For VB2 (P6/mmm), the pressure was varied to bring the phonon-limited resistivity at 300 K to 6.1 μΩ cm, within 0.1 μΩ cm. Each run was a PBEsol calculation in the unnamed code. Calculations could be done only for the settings 0, 5, 10 and 15 GPa, and no values between or beyond these were available.

A first run was made at 0 GPa. It gave 7.6 μΩ cm.

Since the first run had been at the end of the available settings and its value was too high, the remaining candidates all lay on one side. Running 5 GPa next gave 7.0 μΩ cm.

The direction was right but the step was too small. A run further on, at 10 GPa, gave 6.5 μΩ cm.

From a straight line through the two most recent runs, the target lay at about 14.0 GPa. The next run was made at 15 GPa, the nearest available setting, and gave 6.1 μΩ cm.

This result was close enough to the target of 6.1 μΩ cm, and the search was stopped after four runs.